### Searching sheets that contain bromine for a given ionisation energy

To find a crystal with an ionisation energy of 7.75 eV, within 0.04 eV, candidates from a set of 9 sheets that contain bromine are calculated one by one. The calculations use HSE06@PBE in GPAW. The calculations use structures that had first been relaxed with PBE+D3(BJ). Previous calculations provide the band gap of each candidate. They are summarised in the table below.

```
candidate          form  band gap (eV)
ZnSnBr6    single layer           3.10
AuBr           3 layers           2.42
InBrO          2 layers           3.27
InBr3          2 layers           3.81
YBr3           2 layers           5.24
Bi2BrClO2  single layer           3.54
SbBr3      single layer           3.21
ZnCdBr4    single layer           4.46
BiBr3          2 layers           3.63
```

Earlier results for sheets that contain bromine show that those with a larger band gap mostly have a higher ionisation energy. This guides the choice of candidates.

The search starts with InBrO, whose ionisation energy turns out to be 7.96 eV. To bring the result down, the search picks a crystal with a smaller band gap: ZnSnBr6 (3.10 eV). It gives 7.95 eV. Too high, so the next choice is AuBr, whose band gap is smaller (2.42 eV). The result is 5.75 eV. The search ends here without a match. Judging by the results so far and by the rule that guided the search, the wanted crystal should have a band gap between 2.42 eV and 3.10 eV, but none of the untried candidates lies in that range. The closest result was that of ZnSnBr6, at 7.95 eV.